Calculations with PBEsol in VASP 6.6.1 determine the pressure at which the Poisson's ratio of MgTiO3 (R-3) comes to 0.292, within 0.001. Runs are available only at 0, 2.5, 5 and 7.5 GPa.

At 0 GPa, the first result is 0.281. Run one, at the end of the available range, fell short of the target. This left settings on a single side only. The next choice was 5 GPa, with a result of 0.293. This is within the tolerance. The search ends after two runs.